Here, r2SCAN calculations in the unnamed code locate the thickness of a film with (11-20) faces that gives ScCu2N2Cl (P-6m2) a surface energy of 0.558 J/m² to within 0.007 J/m². Only the settings 4.8, 6.3, 7.9 and 9.5 Å are available for this search.

Starting at 4.8 Å, the calculation gives 0.704 J/m². The first result, from a setting at the end of the range, lies above the target. The remaining settings all lie on one side, and the search picks 6.3 Å from them. This run returns 0.594 J/m². The step went the right way and stopped short, so the run at 7.9 Å, further along, follows and gives 0.593 J/m². The last step moved the right way but not far enough, so the next run goes further, to 9.5 Å. It gives 0.555 J/m². With this result inside the tolerance, the search concludes after four runs.